**Screening of crystals with the half-Heusler structure that contain antimony for a target Grüneisen parameter**

The task was to find which of 12 crystals with the half-Heusler structure that contain antimony had a Grüneisen parameter of 1.786, within 0.008. The Grüneisen parameter was calculated with PBEsol in VASP for one candidate at a time.

The following table gives the Debye temperature of the candidates, which had been calculated earlier.

```
candidate  elastic Debye temperature (K)
TaRuSb                            317.33
LuPtSb                            250.86
LuNiSb                            319.92
TaFeSb                            369.79
TiCoSb                            425.09
MgAuSb                            216.20
ScNiSb                            409.15
NbRuSb                            348.05
TiIrSb                            317.40
MgPdSb                            268.44
ZrRuSb                            296.24
LuPdSb                            263.57
```

Earlier results for crystals with the half-Heusler structure that contain antimony showed that those with a higher Debye temperature mostly had a smaller Grüneisen parameter, and this was used to guide the choice of candidates.

1. The first calculation was for TiIrSb, and the result was 1.653.
2. To bring the value up, a candidate with a lower Debye temperature was needed. The choice was MgAuSb, at 216.20 K, and its result was 1.894.
3. The last two results, joined by a straight line, pointed to a Debye temperature of about 261.55 K. The next candidate was therefore LuPdSb, with 263.57 K, and it gave 1.739.
4. From a straight line through the last two results, the target corresponded to a Debye temperature of about 249.21 K. Among the candidates left, LuPtSb was nearest at 250.86 K. Its result was 1.791.

This was the crystal that was being looked for, so the search ended.